The task is to determine the thickness of a film with (10-10) faces at which the mean nearest-neighbour distance of GaAs (wurtzite) reaches 2.4291 Å, within 0.0010 Å. This is addressed by calculations with r2SCAN in the unnamed code. Calculations are available only at the following settings: 7, 10.5, 14 and 17.5 Å.

A first calculation at 10.5 Å yields 2.4144 Å.

With the value too low and only one run available, the correct direction is unknown. A run at 17.5 Å gives 2.4285 Å.

The result agrees with the target of 2.4291 Å within the tolerance, so no further runs are needed.